Setting the density of TlPt5Si (P4/mmm) through the biaxial strain in the (001) plane

The question is at which biaxial strain in the (001) plane the density of TlPt5Si (P4/mmm) reaches 17.55 g/cm³, within 0.02 g/cm³. I answer it with PBEsol calculations in GPAW. I can run the calculations at 0, +0.75, +1.5 and +2.25 % and at no other settings.

My first run is at 0 %. It gives 17.90 g/cm³.

At this point the result is too high, and stretching a crystal usually lowers its density. That points to +0.75 %, and the run there gives 17.78 g/cm³.

A straight line through the last two results points to about +2.19 %. I run +2.25 %, the closest setting available, and it gives 17.55 g/cm³.

This lies within the tolerance, so I stop the search.